Reaching a target density in VTe2 (CdI2 type) by varying the strain along [0001] under uniaxial stress

We want the strain along [0001] under uniaxial stress at which VTe2 (CdI2 type) has a density of 7.154 g/cm³. A deviation of up to 0.006 g/cm³ is acceptable. The calculations use PBE+D3(BJ) in VASP 6.6.1. Only the settings 0, +1, +2 and +3 % are open to us.

The starting point is +1 %. There the value is 7.194 g/cm³. So far the value is too high. We know that stretching a crystal usually lowers its density. The search therefore moves to +2 %. The result is 7.153 g/cm³. The target was 7.154 g/cm³. This result lies within the tolerance, so we stop after two runs. Exactly 7.154 g/cm³ would correspond to about +1.98 %, interpolated between the runs.